## Setting the in-plane stress of Ti3Sn (Cu3Au type) by biaxial strain in the (001) plane

We need the biaxial strain in the (001) plane that brings the in-plane stress of Ti3Sn (Cu3Au type) to 0.88 GPa, within 0.08 GPa. Runs are made with r2SCAN in the unnamed code. We can run at -1.6, -0.8, +0.8 and +1.6 % and at no other setting.

We begin at -0.8 % and get -0.70 GPa.

Current result: too low. From physics, more stretching needs more tensile stress. So the search moves to +0.8 %. Result: 0.69 GPa.

The step was too small. Going further, to +1.6 %, gives 1.11 GPa.

No available setting hits the target. 0.88 GPa lies between the results of the adjacent settings +0.8 % and +1.6 %, and both are outside the tolerance. The nearer one is +0.8 %, at 0.69 GPa. A linear estimate places the target at about +1.16 %.